The question is at which share of Br replaced by I the maximum zone-centre vibration frequency of CuBr (zinc blende) reaches 165.1 cm⁻¹, within 0.6 cm⁻¹. We answer it with PET-OMAD-S calculations in UPET. Only 0, 25, 50, 75 and 100 % are possible settings for a run here.

We start at 0 % and get 170.9 cm⁻¹. The first run used an end of the available range and gave a value above the target. Only settings on one side remain, so 25 % is run next. It gives 166.8 cm⁻¹. Right direction, too short a step. At 75 %, further on, we get 158.2 cm⁻¹. Since 25 % and 75 % bracket the target, the next run is at 50 %, between them: 163.6 cm⁻¹. The two neighbouring settings 25 % and 50 % give results on either side of 165.1 cm⁻¹, and both are outside the tolerance. 50 % is the nearer of the two, with 163.6 cm⁻¹. If we connect the two results with a straight line, it meets 165.1 cm⁻¹ at about 38 %.